### Matching a wanted bulk modulus within a set of crystals of three elements

Which of 10 crystals of three elements has a bulk modulus of 176.6 GPa, within 4.0 GPa? The bulk modulus is calculated for one candidate at a time with rigid-ion Morse in LAMMPS. Values of the volume per atom, known from earlier calculations, are listed for all candidates below.

| candidate | volume per atom (Å³) |
|---|---|
| Ba4CaO5 (I4/m) | 19.28 |
| Mg4MnO5 (I4/mmm) | 9.81 |
| Zn2CoO3 (Imm2) | 11.77 |
| SrZn2O3 (Immm) | 12.07 |
| TiGeO4 (F-43m) | 22.02 |
| Mg3MnO4 (C2/m) | 9.87 |
| ZnSiO3 (C2/m) | 9.59 |
| Mg2SiO4 (spinel) | 9.68 |
| BaCa3O4 (C2/m) | 15.18 |
| CaZn6O7 (Imm2) | 12.36 |

In earlier results for crystals of three elements, the volume per atom and the bulk modulus mostly move in opposite directions, so that a larger volume per atom tends to accompany a lower bulk modulus. This informs the choice of candidate.

The first candidate is Zn2CoO3, with a bulk modulus of 139.9 GPa.

Being too low, the last result points to a smaller volume per atom. ZnSiO3, with 9.59 Å³, is calculated next and gives 186.0 GPa.

A straight line through the last two results puts the target at a volume per atom of about 10.03 Å³. Of the remaining candidates, Mg3MnO4 comes closest (9.87 Å³), and it gives 156.5 GPa.

Since the value falls short of the target, the next candidate has a smaller volume per atom. This is Mg2SiO4 (9.68 Å³), which yields 182.2 GPa.

Since the value exceeds the target, the next candidate has a larger volume per atom. This is Mg4MnO5 (9.81 Å³), which yields 158.4 GPa.

The search is concluded without success. On the evidence so far, and following the rule that directed the search, a volume per atom between 9.68 Å³ and 9.81 Å³ would be required. No candidate yet untried lies in that interval. The result nearest to it was 182.2 GPa, obtained for Mg2SiO4.